Below, the biaxial strain in the (0001) plane is varied for NaRhO2 (R-3m) until its band gap lies within 0.007 eV of 3.259 eV. The calculations were done in VASP with HSE06. All crystal structures were first relaxed with PBEsol, and the calculations were then done on those structures. Calculations are available only at the following settings: -0.75, 0, +0.75 and +1.5 %.

A first calculation at 0 % yields 3.236 eV. This value is too low. With only one run we cannot tell in which direction to move, so we try -0.75 % next and get 3.263 eV. That is close enough to the target of 3.259 eV, and the search ends after two runs.